Candidates for a target electron affinity among films with (001) faces

Target: an electron affinity of 1.652 eV, within 0.100 eV, among 10 films with (001) faces. Each candidate is calculated separately with PBEsol in GPAW. The candidates and their mean nearest-neighbour distance, taken from earlier calculations:

| candidate | crystal structure | film | mean nearest-neighbour distance (Å) |
|---|---|---|---|
| RbF(001) | rock salt | 16.8 Å | 2.7790 |
| KCl(001) | – | 12 Å, K at the surface | 3.0996 |
| CaZnF4(001) | I4_1/a | 5.5 Å | 1.9666 |
| AlN(001) | rock salt | 12.2 Å | 2.0191 |
| Ge2SnO6(001) | C2/c | 5.3 Å | 1.7995 |
| BaS2(001) | Cmcm | 15.0 Å | 2.4583 |
| NaAsF6(001) | – | 8 Å, F at the surface | 1.8228 |
| HfTiO4(001) | P2_1 | 15.2 Å | 1.9421 |
| TiO2(001) | rutile | 5.9 Å | 1.7945 |
| CsBr(001) | rock salt | 14.4 Å | 3.5634 |

Among films with (001) faces, a larger mean nearest-neighbour distance mostly goes with a smaller electron affinity, according to earlier results. The choice of the next candidate follows this trend.

1. First, AlN(001) is calculated, giving 1.431 eV.
2. Too low. Moving to a smaller mean nearest-neighbour distance, HfTiO4(001) (1.9421 Å) is calculated next and gives 1.669 eV.

This meets the target within the tolerance, and the search among the crystals ends here.